**Volume per atom among crystals of space group P4/mmm**

The task is to identify which of 12 crystals of space group P4/mmm has a volume per atom within 0.7 Å³ of 16.1 Å³, calculating the volume per atom with PBE in Quantum ESPRESSO 7.5 for one candidate at a time.

Known values of mean atomic mass for all candidates:

```
candidate,mean atomic mass (u)
CaZrAl2O6,28.1
TiCrC2,31.0
CsNaF2,48.5
InSn,116.8
Mn2CdNi,70.2
AlCu2Rh,64.2
La2SbP,107.6
TaNbP2,84.0
NbSnPb2O6,72.2
GaP,50.3
RbWAs2F,87.6
TaCrC2,64.2
```

Among crystals of space group P4/mmm, a higher mean atomic mass has mostly gone with a larger volume per atom in earlier results, and the search uses this as a guide.

The first candidate is La2SbP, with a volume per atom of 31.5 Å³.

Too high. Next is GaP, whose mean atomic mass is lower at 50.3 u. Result: 16.6 Å³.

This crystal meets the target of 16.1 Å³, and the search stops here.